**Selecting among crystals of space group Cm by volume per atom**

The task is to find which of 8 crystals of space group Cm has a volume per atom of 23.572 Å³, within 0.600 Å³. The volume per atom is computed with PBE+D3(BJ) in the unnamed plane-wave code, one candidate at a time.

The mean atomic mass is already known for every candidate and is listed below.

\begin{tabular}{lr}
\hline
candidate & mean atomic mass (u) \\
\hline
GaIn3Se4 & 91.3 \\
InBi2SbTe6 & 142.0 \\
TaSn2Se3S3 & 83.5 \\
NaTi2HO5 & 22.2 \\
NaZr2HO5 & 31.8 \\
Bi2As2Te3Se3 & 118.8 \\
Al6Se5S & 49.1 \\
NaHf2HO5 & 51.2 \\
\hline
\end{tabular}

We rely on a trend seen earlier for crystals of space group Cm: where the mean atomic mass is higher, the volume per atom is mostly larger as well. This helps decide which candidate comes next.

First up is NaTi2HO5, with a calculated volume per atom of 11.379 Å³. The result falls short, so we pick TaSn2Se3S3, with a higher mean atomic mass of 83.5 u. Its result is 23.323 Å³. This crystal meets the target of 23.572 Å³ within the tolerance, so it is the one we were looking for, found after two runs.